Using PBEsol in GPAW 26.7.0, the minimum direct gap of 10 crystals that contain thallium is calculated one at a time until one comes to 0.67 eV, within 0.10 eV.

We already have the formation energy of each candidate from earlier calculations. I have listed them here:

```json
[
  {"candidate": "CsTlP2S6 (Imm2)", "formation energy (eV/atom)": -0.52},
  {"candidate": "TlPbI2Br (P2_1/m)", "formation energy (eV/atom)": -0.77},
  {"candidate": "RbTlO (P4/nmm)", "formation energy (eV/atom)": -0.81},
  {"candidate": "LaTlAsCl (R3m)", "formation energy (eV/atom)": -1.26},
  {"candidate": "NaTlSb2S4 (C2/m)", "formation energy (eV/atom)": -0.52},
  {"candidate": "CsTlSn2Cl6 (P4/mmm)", "formation energy (eV/atom)": -1.23},
  {"candidate": "KAl2TlF8 (Cmmm)", "formation energy (eV/atom)": -3.13},
  {"candidate": "NaTlSb2Se4 (C2/m)", "formation energy (eV/atom)": -0.48},
  {"candidate": "Tl2SnF6 (P-3m1)", "formation energy (eV/atom)": -2.22},
  {"candidate": "CsTlGe2Cl6 (P4/mmm)", "formation energy (eV/atom)": -1.16}
]
```

For crystals that contain thallium, earlier results suggest that the formation energy and the minimum direct gap mostly move in opposite directions: a higher formation energy tends to mean a smaller minimum direct gap. I chose the candidates with this in mind.

I started with TlPbI2Br, which gave 1.64 eV.

Since the result is above the target, I moved to a higher formation energy and took NaTlSb2Se4 (−0.48 eV/atom), which gave 0.64 eV.

That matches the target of 0.67 eV within the tolerance, so this is the crystal I was looking for. It took two runs to find it.